Sought: which of 11 crystals with the fcc structure has a transverse speed of sound of 1.80 km/s, within 0.10 km/s. The transverse speed of sound is calculated with LDA in Quantum ESPRESSO 7.5, one candidate at a time.

The candidates and their mean nearest-neighbour distance, taken from earlier calculations:

| candidate | mean nearest-neighbour distance (Å) |
|---|---|
| Pb | 3.4455 |
| Au | 2.8593 |
| Cu | 2.4869 |
| Rh | 2.6578 |
| Al | 2.8181 |
| Ag | 2.8305 |
| Ni | 2.4224 |
| Co | 2.4229 |
| Ru | 2.6485 |
| Ir | 2.6955 |
| Pt | 2.7516 |

Among crystals with the fcc structure, a larger mean nearest-neighbour distance has mostly gone with a lower transverse speed of sound in earlier results. The choice is guided by this.

A first calculation, for Ni, gives 3.46 km/s.

Above target, so the next candidate has a larger mean nearest-neighbour distance: Au at 2.8593 Å, giving 1.13 km/s.

The last two results, joined by a straight line, point to a mean nearest-neighbour distance of about 2.7337 Å. Nearest among those left is Pt (2.7516 Å), which gives 1.80 km/s.

The search is complete after three runs: Pt gives 1.80 km/s.